For SiSn3O8 (R-3), the volume per atom depends on the biaxial strain in the (0001) plane. The search seeks a volume per atom of 10.60 Å³, within 0.02 Å³. The calculations use MACE with MACE-MPA-0. Calculations are available only at 0, +0.8, +1.6 and +2.4 %.

The search starts at 0 %. This gives 10.36 Å³.

The result so far was too low. Since stretching a crystal usually gives it more volume, the next run used +1.6 %. It gave 10.61 Å³.

This is within the tolerance, and the search ended.